This search asks at which pressure the lattice parameter c of MgAlGaSe4 (I-4) reaches 10.5919 Å, within 0.0100 Å. AM05 calculations in VASP 6.6.1 answer it. The data set contains runs at 0, 1, 2 and 4 GPa only.

We start at 0 GPa and obtain 10.7606 Å. The current value is too high, and pressure usually shortens the lattice parameters. The search therefore continues with 2 GPa, where it finds 10.6401 Å. That step points the right way but falls short, so we go further, to 4 GPa, which yields 10.5659 Å. Between 2 GPa and 4 GPa the result passes the target of 10.5919 Å, but both values stay outside the tolerance and no further setting is available. The best result is 10.5659 Å, at 4 GPa. A straight line through the two results reaches the target at about 3.3 GPa.